Target for this series: a lattice parameter c of 11.5137 Å for TaMoN2 (P-6m2), within 0.0020 Å, by adjusting the pressure. Calculations are done with BLYP in SIESTA 5.4.2. The accessible settings are limited to 0, 2, 4 and 6 GPa, and the answer is therefore confined to these values.

A first calculation was made at 2 GPa. It gave 11.4981 Å. Given that pressure usually shortens the lattice parameters, a value that is too low indicates on which side the next setting should lie. Accordingly, 0 GPa was chosen and gave 11.5142 Å. This result falls within the accepted tolerance around the target of 11.5137 Å. No further setting was tested. Interpolation between the runs places exactly 11.5137 Å near 0.06 GPa.